A search over pressure for the wanted maximum zone-centre phonon frequency without LO shift of BaSrTiSnO6 (Pmmm)

Here is the question. At which pressure does the maximum zone-centre phonon frequency without LO shift of BaSrTiSnO6 (Pmmm) reach 763.27 cm⁻¹, within 3.00 cm⁻¹? We answer it with PBE calculations in VASP. The catch is that runs exist for 0, 2.5, 5 and 7.5 GPa and for nothing in between.

At 0 GPa, the first run gives 727.91 cm⁻¹.

At the extreme setting used first, the computed value is too low. The remaining settings lie on a single side, and 5 GPa is taken next. It gives 764.83 cm⁻¹.

This is close enough to 763.27 cm⁻¹. We are done, after two runs.

If we interpolate between the runs, we get about 4.79 GPa for exactly 763.27 cm⁻¹.